## Screening crystals of four elements for a target minimum direct gap

We sought, among 14 crystals of four elements, a crystal with a minimum direct gap of 7.1 eV to within 0.2 eV. Candidates were calculated one after another with PBEsol0 using VASP. Structural relaxation had been carried out beforehand using PBE.

The following table gives the known mean atomic mass of each candidate.

```
candidate	mean atomic mass (u)
CaIn2Si2O8 (P-3c1)	34.91
Li2TaNbO6 (R3)	38.37
CaGa2Si2O8 (P-3c1)	27.98
YScAl2O6 (P-3m1)	28.38
CaAl2Si2O8 (P-3c1)	21.40
CaSc2Si2O8 (P-3c1)	24.17
Li2TaNbS6 (R3)	48.01
CdSiSbN (P3m1)	69.07
AlGaInSb3 (P3m1)	96.13
Ba2TiSnO6 (Fm-3m)	53.72
Li2TiWO6 (R3)	34.16
VInSi2O8 (I-4m2)	29.16
BaSrTi2O6 (P4/mmm)	41.67
ZnHgPt2F12 (P-1)	55.26
```

Earlier results establish a tendency within crystals of four elements: those with a higher mean atomic mass mostly have a smaller minimum direct gap. The candidates were chosen with this in mind. The search started with Ba2TiSnO6, whose minimum direct gap comes out as 4.9 eV. To raise the result, we selected a crystal with a lower mean atomic mass: VInSi2O8, at 29.16 u. Its calculation yields 3.2 eV. The result for VInSi2O8 runs counter to the rule of thumb, and the mean atomic mass therefore cannot be the only consideration. With the value below the target, the search moved to CaAl2Si2O8, a crystal with a lower mean atomic mass (21.40 u), which gives 7.1 eV. This agrees with the target of 7.1 eV within the tolerance, so this crystal is the one sought, identified after three runs.